# Finding the biaxial strain in the (100) plane at which MgZnO2 (P-4m2) reaches a given Poisson's ratio

The question is this. At which biaxial strain in the (100) plane does the Poisson's ratio of MgZnO2 (P-4m2) reach 0.3368, within 0.0020? Calculations with PBEsol in Quantum ESPRESSO will answer it. Calculations are available only at the following settings: -2, -1, 0, +1 and +2 %.

We begin at 0 %. The result is 0.3566. So far the value is too high. To learn which way to go, we calculate at +2 % as well. This gives 0.3380. This is within the tolerance. No further run is needed.